The task: find, among 11 films with (100) faces, a crystal whose surface energy equals 0.274 J/m² to within 0.060 J/m². LDA calculations in GPAW handle one candidate at a time. From earlier calculations we already know the mean nearest-neighbour distance of every candidate. The table collects these values.

```
candidate        crystal structure    film  mean nearest-neighbour distance (Å)
LiAgS(100)                    Cmcm   4.5 Å                               2.3284
GaTlSe2(100)                I4/mcm  11.7 Å                               2.6057
ScIn3Te4(100)                I-42m   4.1 Å                               2.9031
CuAsS(100)                    Pnma  22.3 Å                               2.2335
PtGe(100)                     Pnma  11.4 Å                               2.4603
Li2Bi2Se3S(100)               Imm2  14.0 Å                               2.6847
Pt2SiGe(100)                Pmn2_1   7.2 Å                               2.3896
BaCuTeF(100)                P4/nmm   6.5 Å                               2.5173
Rb2PdTe2(100)                 Immm   4.0 Å                               2.8071
Ga2InAs3(100)                 Imm2   6.1 Å                               2.4596
ZrO2(100)                 P4_2/nmc   8.9 Å                               2.0293
```

For films with (100) faces, earlier results link a larger mean nearest-neighbour distance mostly to a lower surface energy. We pick candidates with this in mind.

The search begins with BaCuTeF(100) and obtains 0.572 J/m². Too high, so we turn to a larger mean nearest-neighbour distance and pick Li2Bi2Se3S(100) (2.6847 Å). The result is 0.383 J/m². A linear estimate from the last two results suggests a mean nearest-neighbour distance of roughly 2.7812 Å. The closest remaining candidate is Rb2PdTe2(100) (2.8071 Å), which yields 0.554 J/m². The rule of thumb fails for Rb2PdTe2(100): its result moves away from the target. The mean nearest-neighbour distance is not all that counts, and the search continues. We need a larger mean nearest-neighbour distance and take ScIn3Te4(100), with 2.9031 Å. It returns 0.272 J/m². That matches the target 0.274 J/m² within the tolerance, and the search stops at this crystal after four runs.